Among 11 crystals that contain ruthenium, we want the one that reaches a density of 12.7 g/cm³, within 0.2 g/cm³. We compute the density with GFN1-xTB in tblite 0.8.0, one crystal after another.

The table gives the mean atomic mass of each candidate, which we know from the start:

| candidate | structure | mean atomic mass (u) |
|---|---|---|
| Ru2O3 | C2/c | 50 |
| PtRu9 | P-6m2 | 110 |
| NiRu11 | P-6m2 | 98 |
| RhRu7 | P-6m2 | 101 |
| Ru11W | R32 | 108 |
| Ru11Mo | Pmm2 | 101 |
| CoRu7 | P4/mmm | 96 |
| Ru11Mo | R32 | 101 |
| IrRu3O8 | C2/m | 52 |
| NiRu7 | Im-3m | 96 |
| RuO2 | Pa-3 | 44 |

If we look at earlier results for crystals that contain ruthenium, a higher mean atomic mass mostly comes with a higher density. We choose the next candidate with that in mind.

We begin with CoRu7 and get 11.8 g/cm³. Too low. We move to a higher mean atomic mass and take Ru11W, whose mean atomic mass is 108 u. It gives 12.5 g/cm³. This crystal fits 12.7 g/cm³, and the search ends here after two runs.